Our candidates are 13 crystals that contain arsenic. The goal is a volume per atom of 22.967 Å³, within 0.500 Å³. Each calculation uses optB86b-vdW in VASP 6.6.1 and covers one crystal. The mean atomic mass is already known for every candidate. Here it is:

| candidate | mean atomic mass (u) |
|---|---|
| AlNi5As (P4/mmm) | 56 |
| SbAsTe3 (C2/m) | 116 |
| CdSiAsP (I2_12_12_1) | 62 |
| Ta2Nb2AsP3 (C2) | 89 |
| AlInAsP (P3m1) | 62 |
| AlInSbAs (P3m1) | 85 |
| NaMgAs (P4/nmm) | 41 |
| In6SbAs3P2 (P3m1) | 91 |
| GePbAs2 (I-42d) | 107 |
| TaCd2SbAs4 (Pmm2) | 103 |
| BaRu2As2 (I4/mmm) | 98 |
| TiAs (NiAs type) | 61 |
| InAs (wurtzite) | 95 |

To choose, we use what earlier results show for crystals that contain arsenic. Those with a higher mean atomic mass mostly have a larger volume per atom as well.

The first candidate is TaCd2SbAs4. Its volume per atom comes out as 28.531 Å³. That is too high. So next we pick a crystal with a lower mean atomic mass: AlInSbAs, at 85 u. It gives 29.296 Å³. AlInSbAs moved us away from the target. The mean atomic mass alone does not decide the result. The search continues. We are above the target. So we look for a lower mean atomic mass. TiAs, at 61 u, gives 17.533 Å³. Too low. The next candidate should have a higher mean atomic mass. We choose CdSiAsP, whose mean atomic mass is 62 u, and get 22.806 Å³. The search is over after four runs: this crystal is the one we were looking for.